# Which of the crystals that contain bromine has the Debye temperature we are after?

Which of 8 crystals that contain bromine has a Debye temperature of 182.0 K, within 4.0 K? To find out, we calculate the Debye temperature with PBE in VASP 6.6.1, one candidate at a time. To guide the search, the mean atomic mass of each candidate is listed below:

```
candidate         structure  mean atomic mass (u)
Cs2SnBr6              Fm-3m                  96.0
Na4BrCl3             I4/mmm                  34.8
RbKIBr               P4/mmm                  82.8
CsK3I2Br2            I4/mmm                  83.0
Pb2BrClF2              P4mm                  94.6
CsTlBr3    cubic perovskite                 115.4
NaBr              rock salt                  51.4
CsRbSnBr6             F-43m                  90.7
```

Past results for crystals that contain bromine point the way, since a higher mean atomic mass in these crystals has mostly come with a lower Debye temperature.

CsRbSnBr6 goes first, and its Debye temperature comes out at 102.1 K.

The value lies below the target. A crystal with a lower mean atomic mass should help, so NaBr (51.4 u) is next, giving 211.3 K.

The value lies above the target. A crystal with a higher mean atomic mass should help, so RbKIBr (82.8 u) is next, giving 129.6 K.

The trail ends here without a match. The pattern in the data points to a mean atomic mass somewhere between 51.4 u and 82.8 u, but no candidate that is still untested lies in that range. Of the crystals we did try, NaBr came nearest, with 211.3 K.